Picking out a crystal of wanted mean nearest-neighbour distance from crystals of space group P-4m2

Which of 8 crystals of space group P-4m2 has a mean nearest-neighbour distance of 2.4610 Å, within 0.0100 Å? We calculate the mean nearest-neighbour distance one candidate at a time with RPBE in GPAW. Each candidate's mean atomic mass is known beforehand and given below.

```
candidate	mean atomic mass (u)
B2SbAs	55
Ga2AsP	61
GaAlAs2	62
Ga2BiAs	106
Al2AsP	40
GaAlSb2	85
Ge2SnPb	118
GaAlP2	40
```

Among crystals of space group P-4m2, a higher mean atomic mass has mostly gone with a larger mean nearest-neighbour distance in earlier results, and the search uses this as a guide. A first run on Ge2SnPb yields 2.7512 Å. Above target, so we choose a lower mean atomic mass. GaAlAs2 (62 u) gives 2.5068 Å. A linear estimate based on the last two results gives a mean atomic mass of about 52 u. Of the remaining crystals, B2SbAs is closest at 55 u, and its result is 2.1723 Å. A straight line through the last two results puts the target at a mean atomic mass of about 61 u. Of the candidates left, Ga2AsP comes nearest with 61 u, and it gives 2.4559 Å. This crystal is the one sought, so the search ends after four runs.